# Which pressure gives NaI (rock salt) the density we want?

For NaI (rock salt), the aim is a density of 4.00 g/cm³, within 0.01 g/cm³. The question is what pressure gets there, and r2SCAN calculations in VASP 6.6.1 answer it. Runs are possible at 0, 0.5, 1 and 1.5 GPa, and at no other settings.

The search opens at 0 GPa, with a result of 3.72 g/cm³. It is well established that pressure raises the density. Given that the current value is too low, 0.5 GPa is the natural next choice, and it yields 3.82 g/cm³.

A linear estimate puts the target at about 1.40 GPa. With 1.5 GPa as the closest available setting, the calculation returns 4.00 g/cm³. Close enough: the search is complete.